We search for the biaxial strain in the (001) plane that brings the density of TaWMo2P4 (Amm2) to 9.86 g/cm³. The tolerance is 0.02 g/cm³. All runs use PBEsol in VASP 6.6.1. We can run at -1, 0, +1 and +2 %. No other settings are possible.

The first run, at +1 %, gives 9.63 g/cm³. So far the result is too low. Since stretching a crystal usually lowers its density, the next run uses 0 %. The result is 9.74 g/cm³. Drawing a straight line through the last two results gives about −1.1 %. The nearest setting we can use is −1 %. There the value is 9.85 g/cm³. This falls within the tolerance of the target value, 9.86 g/cm³. The search ends after three runs.

The table gives each run in the sequence in which it was done.

| strain (%) | density (g/cm³) |
|---|---|
| 1 | 9.63 |
| 0 | 9.74 |
| −1 | 9.85 |